The task was to identify, among 12 point defects in crystals that contain silicon, a crystal with a maximum gap near the Fermi level of 0.709 eV ± 0.090 eV. I calculated candidates one by one using r2SCAN in GPAW 26.7.0. From earlier calculations I already have the distance to the site's neighbours for every candidate, as shown in the following table.

```
candidate  crystal structure                      defect  mean distance to neighbours (Å)
Si4PbC5                  I-4                       20% N                           1.9522
Si3Ge                   Pmma  Ga-doped, cell of 32 atoms                           2.4139
SiGe9                    I-4   P-doped, cell of 40 atoms                           2.4255
Ru4Si3Ge                  R3  Ga-doped, cell of 32 atoms                           2.7387
SiC                 wurtzite   B-doped, cell of 36 atoms                           1.9403
SiGe5                   C2/m  Al-doped, cell of 24 atoms                           2.4543
SiGe2Sn                I-42d  As-doped, cell of 32 atoms                           2.5754
Si3GeO8                 Cmmm  Al-doped, cell of 24 atoms                           1.8710
HfSiC2                   R3m  Ta-doped, cell of 28 atoms                           2.0442
SiGe7                   P3m1  Al-doped, cell of 32 atoms                           2.4524
SiGe                   I-4m2                    16.7% As                           2.4723
Si5Ge7                  P3m1  Ga-doped, cell of 36 atoms                           2.4341
```

Earlier results for point defects in crystals that contain silicon link the two properties: a larger distance to the site's neighbours mostly means a smaller maximum gap near the Fermi level. I pick the candidate accordingly. I began with Al-doped Si3GeO8, whose maximum gap near the Fermi level I calculated as 4.722 eV. Since the value exceeds the target, I took Ga-doped Ru4Si3Ge, whose distance to the site's neighbours is larger at 2.7387 Å. The result was 0.234 eV. A straight line through the last two results puts the target at a distance to the site's neighbours of about 2.6469 Å. Of the remaining candidates, As-doped SiGe2Sn comes nearest (2.5754 Å), and it gave 0.298 eV. The result is below the target. Next came SiGe with 16.7% As, with a smaller distance to the site's neighbours of 2.4723 Å, which gave 0.658 eV. With this result inside the tolerance, I have found the crystal, after four runs.